At which biaxial strain in the (001) plane does the mean nearest-neighbour distance of AlPtW6 (Pm-3) attain 2.6354 Å, within a tolerance of 0.0005 Å? This question is addressed by EAM calculations in LAMMPS. The set of settings at which runs were possible comprises 0, +0.5, +1 and +1.5 % and no others.

A first calculation is made at +1 %, giving 2.6340 Å.

The value obtained so far is too low. Since stretching a crystal usually moves its atoms apart, the next run used +1.5 %, which gave 2.6366 Å. The target of 2.6354 Å lies between the results for +1 % and +1.5 %, which are neighbouring settings, but neither result falls within the tolerance. The closer of the two is +1.5 %, at 2.6366 Å. Linear interpolation between them reaches the target at approximately +1.27 %.